The question is at which biaxial strain in the (001) plane the in-plane stress of ZrTiSi2 (Pmn2_1) reaches -1.49 GPa, within 0.30 GPa. I answered it with PBE calculations in VASP. At the moment the only settings I can compute are -1, -0.5, +0.5 and +1 %.

I started at +0.5 %. That gives 1.51 GPa. The current value is too high. The relevant fact here is that more stretching needs more tensile stress. Following it, the next setting is -1 %. That run gives -3.22 GPa. The linear estimate from the last two runs is about -0.45 %. I used -0.5 %, the closest setting, and got -1.57 GPa. That is close enough to the target of -1.49 GPa, and I stopped there.